## Searching over the biaxial strain in the (0001) plane for a chosen volume per atom of AlGaIn2O6 (R3)

Which biaxial strain in the (0001) plane brings the volume per atom of AlGaIn2O6 (R3) to 11.19 Å³, give or take 0.02 Å³? The calculations below, done with PBEsol in VASP, settle it. The available runs are at -1.2, 0, +1.2 and +2.4 %, and computing at any other setting was not possible.

I began at 0 % and got 10.89 Å³. The value so far is too low. Since stretching a crystal usually gives it more volume, the next setting to try is +1.2 %, which gave 11.04 Å³.

A straight line through the last two runs reaches the target at about +2.4 %. The nearest available setting is +2.4 %, which gives 11.19 Å³. That matches 11.19 Å³ within tolerance, so the search is done.

Here are all the runs described above, in the order I made them:

| strain (%) | volume per atom (Å³) |
|---|---|
| 0 | 10.89 |
| 1.2 | 11.04 |
| 2.4 | 11.19 |